## Matching a prescribed band gap within a set of crystals of space group Pmm2

The aim is a band gap of 1.497 eV (within 0.060 eV) among 8 crystals of space group Pmm2. PBE calculations in CP2K 2026.2 treat one candidate at a time.

As a starting point, the table below gives the mean nearest-neighbour distance of each candidate from earlier calculations.

```
candidate	mean nearest-neighbour distance (Å)
Al4SbP2N	2.1984
WMoN2	2.1695
YScAl2N4	2.1138
Hf3Si2Ge2SnO16	1.8876
Sr2NbBiO6	2.1126
Al4BiSbP2	2.5094
Al4NiCu2Pt	2.5545
Zn2Cd2TeSe3	2.5720
```

The choice of candidates relies on a trend from earlier results for crystals of space group Pmm2: a larger mean nearest-neighbour distance mostly goes with a smaller band gap.

First in line is WMoN2, with a band gap of 0.000 eV. A smaller mean nearest-neighbour distance is needed, and Hf3Si2Ge2SnO16 (1.8876 Å) is calculated next, returning 1.514 eV. Matching the target of 1.497 eV, this crystal is the one sought, found after two runs.